Tuning the phonon-limited electron mobility at 300 K of ZnS (zinc blende) by biaxial strain in the (110) plane

Calculations with r2SCAN in VASP are used to find the biaxial strain in the (110) plane at which ZnS (zinc blende) attains a phonon-limited electron mobility at 300 K of 402 cm²/(V s), to within 3 cm²/(V s). The mobility also draws on other calculations: HSE06 bands from VASP, and GGA electron–phonon couplings from Quantum ESPRESSO. Calculations are available only at the settings -2, -1, 0, +1 and +2 %.

Starting at -1 %, the calculation returns 459 cm²/(V s).

As the value exceeds the target and the direction of change is not yet known, a further run at +1 % is made. It yields 421 cm²/(V s).

By a linear estimate through the last two points, the target lies at about +2.0 %. The next run therefore uses +2 % and gives 402 cm²/(V s).

This satisfies the tolerance, which concludes the search.